The aim was to find the shear strain between [110] and [001] for which LuInCu2 (Heusler) has a mean nearest-neighbour distance of 2.7541 Å, to a tolerance of 0.0020 Å. Calculations were carried out with PBEsol in VASP 6.6.1. Runs are available at 0, +0.75, +1.5 and +2.25 % and at no other settings.

An initial calculation at 0 % returned 2.7909 Å.

An extreme setting was used for the first run, and its value exceeded the target. The remaining candidates therefore all lay to one side of it. Moving to +0.75 % gave 2.7786 Å.

A straight line through the last two points reaches the target at about +2.24 %. The nearest available setting is +2.25 %, which gave 2.7551 Å.

The result is within the tolerance, and no further runs were needed. In total the search took three runs.